Calculations with AM05 in SIESTA 5.4.2 tell us at which strain along [001] under uniaxial stress the transverse strain of WMo (Cmmm) equals 0.46 % within 0.05 %. Only the settings -1.6, -0.8, +0.8 and +1.6 % are available for a run, and the search stays within them.

We start at +0.8 % and obtain −0.26 %. The current result is too low. Since a crystal that is stretched in one direction usually shrinks across it, the next run moves to −1.6 %, which gives 0.49 %. The search ends here, since the result matches 0.46 % within the tolerance. An interpolation between the runs places exactly 0.46 % at about −1.504 %.